Search over 12 crystals of four elements for a band gap of 3.7 eV within 0.1 eV. Method: r2SCAN+D4 in the unnamed code, one candidate per run.

Formation energy for each candidate, from earlier calculations:

| candidate | structure | formation energy (eV/atom) |
|---|---|---|
| Ag4Bi4Se7S | R3m | -0.33 |
| Be2InCuS4 | I-42m | -0.95 |
| Zn2GaAgS4 | I-42m | -0.86 |
| Zn2GaPN4 | I-4 | -0.66 |
| Al2InSb2As | Cm | -0.31 |
| AlGa2AsP2 | P3m1 | -0.56 |
| AlGaIn2O6 | Cm | -2.20 |
| Al4BiSbAs2 | R3m | -0.30 |
| In6AsPN4 | P3m1 | -0.05 |
| RbLiBrCl | R3m | -2.00 |
| Ga4TeSe2S | P3m1 | -0.61 |
| Al2Ga3As4P | R3m | -0.52 |

In earlier results for crystals of four elements, formation energies and band gaps mostly move in opposite directions, a higher formation energy going with a smaller band gap. This guides the choice.

AlGa2AsP2 comes first and yields 1.6 eV. Below the target, so a lower formation energy is needed: RbLiBrCl, at -2.00 eV/atom, gives 5.0 eV. Too high, hence Be2InCuS4, with formation energy -0.95 eV/atom, which is higher. It gives 2.1 eV. After three runs, the search ends without a match for 3.7 eV. By the results and the guiding rule, the formation energy should fall between -2.00 eV/atom and -0.95 eV/atom. No untried candidate has a formation energy there. The nearest result was that of RbLiBrCl, at 5.0 eV.